Tuning the in-plane stress of Cu2WS4 (P-42m) by biaxial strain in the (001) plane

The aim was to find the biaxial strain in the (001) plane that brings the in-plane stress of Cu2WS4 (P-42m) to -3.185 GPa, within 0.500 GPa. I calculated it with PBE+D3(BJ) in the unnamed plane-wave code. The answer has to come from runs at -3, -1.5, +1.5 and +3 %, as I cannot run at any other setting.

My first run was at -1.5 %, and the result is -2.059 GPa. So far the value is too high. Since more stretching needs more tensile stress, I moved to -3 %, which gives -4.386 GPa. Between the adjacent settings -3 % and -1.5 %, the results bracket -3.185 GPa, but both miss it by more than the tolerance. The closest is -1.5 %, which gives -2.059 GPa. Interpolating linearly, I would expect -3.185 GPa at about -2.2 %.